We search 10 crystals of space group Pm for one with a maximum zone-centre phonon frequency without LO shift of 743 cm⁻¹ to within 20 cm⁻¹. Candidates are calculated one after another using PET-OMAD-S in UPET. As a starting point, the table below gives the mean nearest-neighbour distance of each candidate, taken from earlier calculations.

| candidate | mean nearest-neighbour distance (Å) |
|---|---|
| HfTi2VSi8 | 2.490 |
| ScRh6Te2C2 | 2.171 |
| Zn2Pb2TeSe3 | 2.571 |
| HfSi4CN8 | 1.668 |
| Cd6Sn2TeSe7 | 2.819 |
| In4As2PN | 2.383 |
| Si9GeC2 | 2.087 |
| Ta2Nb2Si3Ge | 2.622 |
| Ag3Ir3W4Mo2 | 2.699 |
| Zn2Pb2Te3S | 2.638 |

Earlier results for crystals of space group Pm show that those with a larger mean nearest-neighbour distance mostly have a lower maximum zone-centre phonon frequency without LO shift. This tendency guides the choice among the candidates.

The search begins with Ag3Ir3W4Mo2. Its maximum zone-centre phonon frequency without LO shift is 237 cm⁻¹.

With the result below the target, we continue with ScRh6Te2C2, whose mean nearest-neighbour distance is smaller at 2.171 Å. It gives 742 cm⁻¹.

This crystal matches the target of 743 cm⁻¹ within the tolerance and is the one that was looked for.